Solving for thickness of a film with (110) faces at a prescribed ionisation energy of AlP (zinc blende)

The thickness of a film with (110) faces is sought at which the ionisation energy of AlP (zinc blende) comes to 5.962 eV, within 0.004 eV. The ionisation energy is calculated with r2SCAN in GPAW 26.7.0. Runs can be made only at 3.9, 7.7, 11.6 and 15.5 Å.

Starting at 7.7 Å: 6.029 eV. Since the value is too high and one run cannot show the direction, the next run is at 3.9 Å. It gives 6.287 eV.

The step moved away from the target. Reversing, to 11.6 Å, gives 5.971 eV. The step helped but fell short. Going further, to 15.5 Å, gives 5.962 eV. That meets the target of 5.962 eV within the tolerance, so no further run is needed.